Nb (bcc): adjusting strain along [110] under uniaxial stress to obtain a required mean nearest-neighbour distance

The mean nearest-neighbour distance of Nb (bcc) is to be brought to 2.804 Å, within 0.003 Å, by adjusting the strain along [110] under uniaxial stress. All runs use r2SCAN in VASP. The admissible settings are limited to -3, -2, -1 and 0 %.

The first run, at 0 %, gives 2.857 Å.

At this stage the result is too high. It is known that stretching a crystal usually moves its atoms apart. The search therefore moves to -1 %, where the value is 2.840 Å.

The straight line through the previous two results meets the target at about -3.1 %. Taking the nearest available setting, -3 %, the value obtained is 2.805 Å.

This meets the target within the tolerance. The search concludes after three runs.